Calculations with CHGNet 0.3.0 in the chgnet package are used to identify which of 14 crystals that contain strontium reaches a maximum zone-centre phonon frequency without LO shift of 906.4 cm⁻¹, within 10.0 cm⁻¹. The candidates are treated one at a time. For each candidate, the bulk modulus is already known from previous calculations:

| candidate | bulk modulus (GPa) |
|---|---|
| SrTiAl2O6 (P4/mmm) | 205.36 |
| Sr2MnSnO6 (P4/mmm) | 123.88 |
| Sr2ZrMnO6 (P4/mmm) | 134.09 |
| Sr3CoIrO6 (R-3c) | 89.52 |
| SrCoCO2 (P4/mmm) | 146.59 |
| BaSrHf2O6 (P4/mmm) | 157.00 |
| SrFeCO2 (P4/mmm) | 89.30 |
| Sr2MnPbO6 (P-3m1) | 52.27 |
| SrCaAl2O6 (P4/mmm) | 133.18 |
| Sr3HfNb2O9 (P4/mmm) | 147.03 |
| SrSnO3 (cubic perovskite) | 158.47 |
| Sr3TeO6 (R-3) | 95.43 |
| Sr3Zr2HfO9 (P4/mmm) | 159.26 |
| Sr3HfVO7 (I4mm) | 126.10 |

In crystals that contain strontium, as earlier calculations show, a higher bulk modulus mostly coincides with a higher maximum zone-centre phonon frequency without LO shift. The search takes this tendency as its guide.

1. Beginning with Sr3HfVO7, the maximum zone-centre phonon frequency without LO shift is found to be 633.8 cm⁻¹.
2. The last result lies below the target, which points to a crystal with a higher bulk modulus. SrTiAl2O6, at 205.36 GPa, produces 906.7 cm⁻¹.

With this value close to 906.4 cm⁻¹, the search has found its crystal after two runs.